Share of Te replaced by S as a control on the mean nearest-neighbour distance of Bi2Te2Se (P2/m)

The task is to find the share of Te replaced by S at which the mean nearest-neighbour distance of Bi2Te2Se (P2/m) reaches 2.97 Å, within 0.01 Å, using optB88-vdW calculations in SIESTA 5.4.2. The available settings were limited to 0, 25, 50, 75 and 100 %.

The search begins at 0 %, with a result of 3.04 Å. A value above the target came from the very first run, which used an extreme setting. Only the settings on the opposite side are left, and 25 % is tried next, giving 2.97 Å. With this value inside the tolerance, the search stops after two runs.